**Tuning the band gap of BiFeO3 (R3c) by biaxial strain in the (11-20) plane**

We search for the biaxial strain in the (11-20) plane that brings the band gap of BiFeO3 (R3c) to 1.953 eV ± 0.001 eV, using r2SCAN in the unnamed code. Only -2, -1, 0, +1 and +2 % can be used as settings for the runs.

At 0 %, the first calculation yields 1.928 eV.

The value is below the target. To see the direction of change, the next run is at +2 %, which gives 1.956 eV.

The target sits between the results for 0 % and +2 %. The intermediate setting +1 % gives 1.953 eV.

This is within the tolerance, so the search ends after three runs.

Table of all runs in chronological order:

| strain (%) | band gap (eV) |
|---|---|
| 0 | 1.928 |
| 2 | 1.956 |
| 1 | 1.953 |